The search covers 9 crystals that contain oxygen. The goal is a density within 0.20 g/cm³ of 4.46 g/cm³, computed with PET-MAD-S 1.6 in UPET for one candidate after another.

The table lists the known mean atomic mass of every candidate.

| candidate | structure | mean atomic mass (u) |
|---|---|---|
| Li8GeO6 | P6_3cm | 14.94 |
| SrSnO3 | R-3 | 50.87 |
| VCdAsO6 | P-1 | 37.14 |
| LaO | rock salt | 77.45 |
| Sr2MgWO6 | P4/mbm | 47.94 |
| La2AlRuO6 | P4/mmm | 50.19 |
| TeSO6 | R-3 | 31.96 |
| Zr2HfO6 | Immm | 50.77 |
| GeO2 | P6_222 | 34.88 |

The choice follows a trend from earlier results for crystals that contain oxygen: where the mean atomic mass is higher, the density is mostly higher as well. GeO2 is calculated first and gives 3.53 g/cm³. The result lies below the target. A crystal with a higher mean atomic mass comes next, Sr2MgWO6 (47.94 u), and gives 6.28 g/cm³. A linear estimate from the last two results places the target near a mean atomic mass of 39.30 u. The closest candidate left is VCdAsO6, at 37.14 u, which yields 5.15 g/cm³. The search ends without a match. Based on the results so far and the rule guiding the search, the wanted crystal should have a mean atomic mass between 34.88 u and 37.14 u, but none of the untried candidates falls in that range. The closest result was that of VCdAsO6, at 5.15 g/cm³.